Screening of films that contain tin for a prescribed surface energy

Using UPET and PET-OMAD-S, the surface energy is calculated for candidates from a set of 12 films that contain tin, one at a time, until a value within 0.04 J/m² of 2.28 J/m² is found. The candidates and their mean nearest-neighbour distance, as obtained in earlier calculations:

| candidate | crystal structure | film | mean nearest-neighbour distance (Å) |
|---|---|---|---|
| PbSnS2(010) | Amm2 | 6.1 Å | 2.55 |
| Si3Ge2Sn2C3(11-20) | R3m | 5.4 Å | 1.99 |
| CuAuSn2(11-20) | P-3m1 | 4.2 Å | 2.59 |
| Ge2SnSe2S(11-20) | P3m1 | 5.9 Å | 2.50 |
| Cu2AgAuSn2(100) | I4mm | 6.2 Å | 2.63 |
| Si2GeSn(110) | P4/mmm | 5.4 Å | 2.57 |
| Cu2AgSn(11-20) | P-6m2 | 4.1 Å | 2.50 |
| Sn3N4(0001) | P6_3/m | 6.9 Å | 2.05 |
| LaSn2(100) | Cmmm | 4.5 Å | 3.16 |
| Si3SnC4(11-20) | P3m1 | 4.8 Å | 1.85 |
| SnPb4Se5(11-20) | R-3m | 6.4 Å | 2.81 |
| MgSn2Br6(10-10) | P-31m | 12.2 Å | 2.71 |

For films that contain tin, earlier results indicate that mean nearest-neighbour distance and surface energy mostly move in opposite directions: a larger mean nearest-neighbour distance goes with a lower surface energy. This relation is used to select candidates.

Candidate 1: CuAuSn2(11-20). Calculated surface energy: 0.81 J/m². Since the value falls short of the target, the search moves to a smaller mean nearest-neighbour distance. Si3SnC4(11-20), at 1.85 Å, gives 2.26 J/m². The value lies within the tolerance around the target of 2.28 J/m², so this crystal is the one sought.